Out of 10 crystals that contain carbon, which one has a density of 16.27 g/cm³, within 0.40 g/cm³? We calculate density one candidate at a time with MACE-MPA-0 in MACE.

We already have the mean atomic mass for every candidate, listed below.

| candidate | structure | mean atomic mass (u) |
|---|---|---|
| Si11Ge3C2 | Cm | 34.43 |
| W2C | P-31m | 126.56 |
| CaZrC4 | P-1 | 29.89 |
| NbRu4MoC6 | P-6m2 | 55.43 |
| In2CS | P3m1 | 68.43 |
| TiC3O8 | C2/m | 17.66 |
| Mg2Co3Ni3C2 | Pmmm | 42.55 |
| TiTaNb2C3 | R3m | 64.38 |
| GeSnC14 | P-4m2 | 22.47 |
| Ta3NbC4 | C2/m | 85.47 |

In crystals that contain carbon, the trend from earlier results is that the density is mostly higher where the mean atomic mass is higher. We'll let that guide the choice.

Starting with TiC3O8, the result is 2.99 g/cm³. Too low. Next is W2C, whose mean atomic mass is higher at 126.56 u, and it gives 16.49 g/cm³. So this is the crystal we were looking for.